# Which of the crystals of space group C2/m that contain nitrogen reaches a chosen Debye temperature

This section searches 9 crystals of space group C2/m that contain nitrogen for a Debye temperature of 636.2 K, with a tolerance of 10.0 K. We compute the Debye temperature of one candidate after another with PBEsol in the unnamed code. Earlier calculations give the volume per atom of each candidate, as the following table lists.

```
candidate,volume per atom (Å³)
Sc3Ga2InN6,10.82
Sc4AlGaN6,10.46
YAlN2,12.10
YIn4N5,12.91
YGa4N5,10.48
Sc4InN5,11.43
Hf6Al2CN,16.66
ZrHf2TiN4,11.05
YAl4N5,9.68
```

The choice of the next candidate follows a trend seen in earlier results for crystals of space group C2/m that contain nitrogen: a larger volume per atom mostly comes with a lower Debye temperature. The first candidate is Sc4AlGaN6, and its Debye temperature comes out as 825.4 K. We are above the target and move to YIn4N5, whose volume per atom of 12.91 Å³ is larger. This gives 492.1 K. A straight line through the last two results puts the target at a volume per atom of about 11.85 Å³. Among the remaining candidates, YAlN2 comes nearest (12.10 Å³), and it gives 631.3 K. Here the result agrees with the target of 636.2 K, which identifies this crystal as the one sought.